Among 13 crystals of space group Cm, we want one whose shear modulus is 55.94 GPa, within 3.00 GPa. The shear modulus is calculated for each candidate in turn, with PET-OMat-S in UPET. The mean nearest-neighbour distance for each candidate is already known from earlier calculations:

| candidate | mean nearest-neighbour distance (Å) |
|---|---|
| GaIn3Sb3As | 2.6955 |
| Si4GeSn2C5 | 1.9840 |
| Bi3As | 2.9053 |
| BaMg2Al2 | 2.9365 |
| Ge2BiSb3Te8 | 2.9195 |
| HfVSi8C10 | 1.9068 |
| Pd8Si5Ge3 | 2.4764 |
| Al5Ni2Cu2Ir | 2.4485 |
| MnSnSbAsO8 | 1.8472 |
| K4Na2Al2As3P | 2.8507 |
| CoNi7SiGe7 | 2.3442 |
| Ni3CuSn2Bi | 2.5731 |
| Hf2CoNi2PtSi4 | 2.3939 |

Among crystals of space group Cm, those with a larger mean nearest-neighbour distance mostly have a lower shear modulus, judging by earlier results. That shapes which candidate we try. We start with Si4GeSn2C5. Its shear modulus is 101.45 GPa. Since the value is too high, we try Ni3CuSn2Bi, which has a larger mean nearest-neighbour distance of 2.5731 Å. Result: 30.35 GPa. A straight line through the last two results puts the target at a mean nearest-neighbour distance of about 2.3611 Å. Of the crystals left, CoNi7SiGe7 comes nearest, at 2.3442 Å, and it gives 51.96 GPa. Closing note on this search. The results so far, read together with the guiding rule, put the mean nearest-neighbour distance of the wanted crystal between 1.9840 Å and 2.3442 Å. Among the candidates not yet tried, none has a mean nearest-neighbour distance in that range. Nearest so far: 51.96 GPa, for CoNi7SiGe7.